For ScInN2 (R-3m), which pressure brings the maximum zone-centre phonon frequency without LO shift to 610.79 cm⁻¹, within 2.00 cm⁻¹? We calculate it with PBEsol, using VASP. The available runs are at 0, 4, 8 and 12 GPa only.

We start at 4 GPa and get 595.70 cm⁻¹.

That is too low. One run does not tell us which way to go, so we try 8 GPa next and get 610.06 cm⁻¹. That is within the tolerance, so the search stops here.